# Among crystals of 5 elements: a crystal with a specified minimum direct gap

Target: a minimum direct gap of 3.709 eV, within 0.100 eV, among 8 crystals of 5 elements. Each candidate is calculated in turn using HSE06 in VASP. The mean nearest-neighbour distance of each candidate, from earlier calculations, is listed below.

\begin{tabular}{lr}
\hline
candidate & mean nearest-neighbour distance (Å) \\
\hline
MgCuAgSiSe4 (I-4) & 2.39 \\
Na2InH4ClO4 (P4/nmm) & 1.41 \\
Na2InH4IO4 (P4/nmm) & 1.45 \\
BaSrScBiO6 (R3) & 2.20 \\
Zn2Cu4SiGeS8 (C2) & 2.24 \\
Ag2HgSiTe3S (Cm) & 2.46 \\
Ag2HgSiTe3O (Cm) & 2.29 \\
ZnCuAgSiS4 (I-4) & 2.24 \\
\hline
\end{tabular}

For crystals of 5 elements, earlier data link a larger mean nearest-neighbour distance to a smaller minimum direct gap in most cases, and this steers the selection.

Starting with Ag2HgSiTe3O, the calculated minimum direct gap is 1.330 eV. The result falls short, so a smaller mean nearest-neighbour distance is tried: Na2InH4IO4, at 1.45 Å, gives 4.416 eV. The last result is too high, so a crystal with a larger mean nearest-neighbour distance comes next: Zn2Cu4SiGeS8, at 2.24 Å. It gives 2.335 eV. Below target. Next is BaSrScBiO6, whose mean nearest-neighbour distance is smaller, at 2.20 Å. It returns 3.759 eV. The result is close enough to the target, and the search among crystals stops here.